Screening crystals of space group P3m1 that contain nitrogen for a target formation energy

We sought, among 12 crystals of space group P3m1 that contain nitrogen, a crystal with a formation energy of -1.6537 eV/atom to within 0.0700 eV/atom. Candidates were calculated one after another with PET-OMAD-S using UPET. For each candidate, the volume per atom is already available from earlier calculations and is given in the table below.

| candidate | volume per atom (Å³) |
|---|---|
| Ga5InN6 | 12.044 |
| AlGa2N3 | 11.085 |
| Y3Sc2AlN6 | 12.216 |
| HfTi2CN2 | 10.251 |
| InPN2 | 14.033 |
| HfTaWN3 | 10.551 |
| ZrNb2CN2 | 11.141 |
| Al6Sb2P3N | 21.113 |
| Al3In3P2N4 | 16.041 |
| Hf2TiNb3N6 | 10.598 |
| GaIn3AsN3 | 16.954 |
| Sc2AlGaN4 | 12.513 |

The choice of candidates was guided by earlier results for crystals of space group P3m1 that contain nitrogen, in which a larger volume per atom mostly goes with a higher formation energy.

The search started with AlGa2N3, whose formation energy comes out as -0.9015 eV/atom.

With the value above the target, the search moved to HfTi2CN2, a crystal with a smaller volume per atom (10.251 Å³), which gives -1.6309 eV/atom.

This agrees with the target of -1.6537 eV/atom within the tolerance, so this crystal is the one sought, identified after two runs.